### Finding the strain along [11-20] under uniaxial stress at which Pb7Se3S4 (R-3m) reaches a target density

The task is to tune the strain along [11-20] under uniaxial stress for Pb7Se3S4 (R-3m) until its density is 8.13 g/cm³, give or take 0.01 g/cm³. Each run is a PBEsol calculation in Quantum ESPRESSO. Runs are possible only at -3, -2, -1 and 0 %.

First run: 0 %. Result: 8.05 g/cm³. The current result is too low. We know that stretching a crystal usually lowers its density. So we move to -1 %. The result there is 8.08 g/cm³. From the last two runs, a linear estimate gives about -2.7 %. The closest setting we can use is -3 %. This gives 8.14 g/cm³. Close enough. The search stops after three runs.